## The ionisation energy of films that contain selenium and the search for a wanted value

Which of 8 films that contain selenium has an ionisation energy of 4.839 eV, within 0.040 eV? To answer this, PW91 calculations are run in PySCF 2.15.1 on one candidate after another. The crystal structures used here had been relaxed beforehand with PBEsol.

The band gap of each candidate, known from earlier calculations, is listed in the table below.

| candidate | crystal structure | film | band gap (eV) |
|---|---|---|---|
| Cd2SeS(110) | – | 9 Å, S at the surface | 1.46 |
| GeSnTeSe(010) | R3m | 4.2 Å | 0.85 |
| SnSe2(110) | I-42d | 10.2 Å | 1.11 |
| Hg2SeS(11-20) | P3m1 | 8.5 Å | 0.98 |
| Sn3Te2Se(10-10) | P-3m1 | 15.1 Å | 0.15 |
| CdPbSe2(11-20) | R-3m | 8.3 Å | 1.01 |
| CdSe(110) | – | 9 Å, Se at the surface | 1.48 |
| Cd2TeSe(110) | – | 9 Å, Te at the surface | 1.36 |

For films that contain selenium, it is known from earlier results that the band gap and the ionisation energy mostly rise together: those with a larger band gap tend to have a higher ionisation energy. This served as a guide in choosing.

As a starting point, Sn3Te2Se(10-10) is calculated, giving an ionisation energy of 4.222 eV.

Since the result lies below the target, the next candidate should have a larger band gap. This is GeSnTeSe(010), with 0.85 eV, and its calculation gives 4.824 eV.

The result agrees with the target of 4.839 eV within the tolerance, and the search among the crystals ends here.